# Searching crystals that contain nitrogen for a given effective hole mass

Which of 10 crystals that contain nitrogen has an effective hole mass of 0.395 mₑ, within 0.060 mₑ? To answer this, the candidates are calculated one at a time with r2SCAN+D4 in VASP 6.6.1. The following table collects known values. It lists the minimum direct gap of each candidate, as found in earlier calculations.

| candidate | minimum direct gap (eV) |
|---|---|
| ZnSiN2 (R3m) | 1.2 |
| CsCN (Amm2) | 5.7 |
| Al4PN3 (Cm) | 0.9 |
| GaN (zinc blende) | 2.2 |
| GaB7N8 (Imm2) | 2.2 |
| Zn2IN (P3m1) | 0.6 |
| Al2Ga3N5 (R3m) | 2.8 |
| AgNO2 (Imm2) | 1.7 |
| KN3 (R-3m) | 5.0 |
| GaBN2 (P-4m2) | 4.0 |

Earlier work on crystals that contain nitrogen gives a rule. A larger minimum direct gap mostly means a larger effective hole mass. The search follows this rule.

The search starts with Al2Ga3N5. It gives 0.584 mₑ. The value is too high. So the search moves to a smaller minimum direct gap. The next candidate is GaB7N8 (2.2 eV), which gives 0.782 mₑ. The result for GaB7N8 moved away from the target. This goes against the rule of thumb. So the minimum direct gap is not all that counts. The search goes on. To bring the value down, the search moves to a smaller minimum direct gap. With 1.2 eV, ZnSiN2 is chosen, and it gives 0.690 mₑ. The result is too high. The next candidate is Zn2IN, with a smaller minimum direct gap of 0.6 eV. It gives 0.236 mₑ. By a linear estimate, the target needs a minimum direct gap of about 0.8 eV. Among the remaining crystals, Al4PN3 is closest (0.9 eV). It gives 0.398 mₑ. That matches the target. No further crystal needs to be checked.